Searching crystals of space group Amm2 for a target density

We ask which of 16 crystals of space group Amm2 has a density of 6.314 g/cm³, within 0.100 g/cm³. We compute the density for one candidate at a time with MACE-MPA-0+D3(BJ) in MACE 0.3.16.

We list the candidates together with their known mean atomic masses.

| candidate | mean atomic mass (u) |
|---|---|
| KYTi2O6 | 32.0 |
| ZrTiPb2O6 | 64.9 |
| ZrTi3S6O2 | 38.3 |
| NaScHf2O6 | 52.1 |
| KYZr2O6 | 40.6 |
| Ga4AsP3 | 55.8 |
| In4AsP3 | 78.4 |
| Sr2ZrHfO6 | 54.1 |
| ZnSnO3 | 46.4 |
| Al4AsP3 | 34.5 |
| Ca2ZrTiO6 | 31.5 |
| BaTiO3 | 46.6 |
| Zr2HfTiS8 | 55.4 |
| Ba2ZrTiO6 | 51.0 |
| SrCaLi4Nb4O14 | 31.3 |
| Sc2TaNbN4O2 | 45.2 |

Previous results on crystals of space group Amm2 indicate that the density is mostly higher where the mean atomic mass is higher. The search relies on this trend.

1. We compute BaTiO3 first and obtain 5.916 g/cm³.
2. The result undershoots. A higher mean atomic mass should help, so we take NaScHf2O6 (52.1 u). It returns 6.350 g/cm³.

It matches 6.314 g/cm³ within the tolerance. The search ends after two runs.